**Worked example: tuning the band gap of BeCdSeS (P3m1) through the biaxial strain in the (0001) plane**

Problem: at which biaxial strain in the (0001) plane does the band gap of BeCdSeS (P3m1) reach 1.91 eV, within 0.02 eV? We answer this with GLLB-SC calculations in GPAW. Structural relaxation was not part of these runs: it had been done before with PBEsol. Calculations are available only at the following settings: -2.25, -1.5, -0.75 and 0 %.

The first run, at 0 %, gives 2.20 eV.

Here the first result is too high, and it came from an extreme setting. That leaves settings on one side only. Taking -1.5 % next, we obtain 1.92 eV. That value lies close enough to the target of 1.91 eV, and the search stops after two runs.